### Selecting a crystal from the films that contain phosphorus by its electron affinity

Calculations with GPAW 26.7.0 at the HSE06@PBE level were carried out candidate by candidate to find which of 16 films that contain phosphorus has an electron affinity of 3.879 eV within 0.100 eV. Structural relaxation preceded these calculations and was done with PBEsol. Table entries below give the band gap of each candidate as known from earlier calculations.

| candidate | crystal structure | film | band gap (eV) |
|---|---|---|---|
| Al2Ga4SbAsP4(11-20) | – | 8 Å, As at the surface | 1.58 |
| Li4PC2N3(110) | Amm2 | 4.0 Å | 4.08 |
| Al5As4P(100) | I-4 | 4.5 Å | 1.27 |
| NaLiAsPN4(100) | I-4 | 12.4 Å | 2.25 |
| AlGaAsP(11-20) | – | 8 Å, As at the surface | 1.73 |
| Ga2InAs2P(100) | I-4m2 | 4.0 Å | 1.87 |
| AlInAsP(010) | Cc | 8.2 Å | 1.96 |
| Ga3As2P(100) | Imm2 | 3.9 Å | 2.32 |
| GaIn4P5(100) | Imm2 | 6.1 Å | 1.14 |
| Ga3AsP2(110) | Cmc2_1 | 3.8 Å | 2.88 |
| AlGaIn3P5(010) | Cm | 6.0 Å | 1.17 |
| Al2GaP3(100) | Imm2 | 5.8 Å | 1.07 |
| Al2In3As2P3(010) | Cm | 6.1 Å | 1.12 |
| K4ZnP2(11-20) | R-3m | 13.9 Å | 1.13 |
| AlP(11-20) | wurtzite | 9.7 Å | 2.62 |
| Al3AsP2(010) | Imm2 | 11.7 Å | 1.73 |

Among films that contain phosphorus, a larger band gap has mostly gone with a smaller electron affinity in earlier results, and the choice of candidates is guided by this. A first calculation for Li4PC2N3(110) gives 1.408 eV. The value lies below the target, and the next candidate, AlInAsP(010), has a smaller band gap of 1.96 eV. It yields 3.753 eV. On a linear estimate from the two most recent results, the target corresponds to a band gap near 1.85 eV. The closest remaining candidate is Ga2InAs2P(100), at 1.87 eV. Its result is 3.497 eV. The value for Ga2InAs2P(100) departs further from the target, against the expected trend, so the band gap is evidently not the only factor. Being too low, this led us to a candidate with a smaller band gap, namely Al2Ga4SbAsP4(11-20) (1.58 eV), for which the calculation gives 3.938 eV. This matches the target of 3.879 eV within the tolerance, so this crystal is the one in question.